Calculations with LDA in CP2K are used to find a suitable biaxial strain in the (111) plane for InP (zinc blende). The target is a minimum direct gap of 0.535 eV. The tolerance is 0.010 eV. Calculations are restricted to the settings -1, 0, +1 and +2 %.

The starting setting is 0 %. The calculated value there is 0.511 eV. The value is too low. One run is not enough to know which way to go. A second run at +2 % provides this. It gives 0.239 eV.

The value moved further from the target. The setting is changed in the other direction, to -1 %. There the value is 0.540 eV. The target of 0.535 eV is reached within the tolerance. The search stops after three runs. The exact target of 0.535 eV corresponds to about -0.83 %, interpolated from the runs.

Each run of the workflow has one row in the table below. The rows keep the order of the runs.

\begin{tabular}{lr}
\hline
strain (\%) & minimum direct gap (eV) \\
\hline
0 & 0.511 \\
2 & 0.239 \\
-1 & 0.540 \\
\hline
\end{tabular}